Calculations with PET-OMat-S, performed in UPET, are used to determine the biaxial strain in the (0001) plane at which Ti6AlSiC4 (P-6m2) attains a density of 4.16 g/cm³, to within 0.01 g/cm³. The set of settings at which calculations were possible is limited to 0, +1, +2 and +3 %.

At 0 %, the initial run yields 4.34 g/cm³. The value obtained so far is too high. Since stretching a crystal usually lowers its density, the next run uses +2 %, which gives 4.21 g/cm³. The last two results, joined by a straight line, indicate a setting of about +2.8 %. The next run uses the closest available value, +3 %, and gives 4.15 g/cm³. The result is therefore within the tolerance, and the search concludes.